The aim is to establish the pressure for which the lattice parameter c of Mg (hcp) lies within 0.0100 Å of 4.9429 Å. To this end, runs at several settings were made with PET-OMat-S in UPET 0.3.1. Calculations can be performed only at the following settings: 0, 1.5, 3 and 6 GPa.

The initial run is made at 0 GPa. It gives 5.1629 Å. The value obtained so far is too high. Since pressure usually shortens the lattice parameters, the next run is made at 1.5 GPa, which gives 5.0865 Å. Drawing a straight line through the two most recent results, one expects the target at roughly 4.3 GPa. At 3 GPa, the nearest setting to this, the value is 5.0282 Å. A linear estimate from the last two results places the target near 5.2 GPa. The run is therefore made at 6 GPa, the closest setting available, and yields 4.9388 Å. This result agrees with the target of 4.9429 Å within the tolerance, and the search ends after four runs.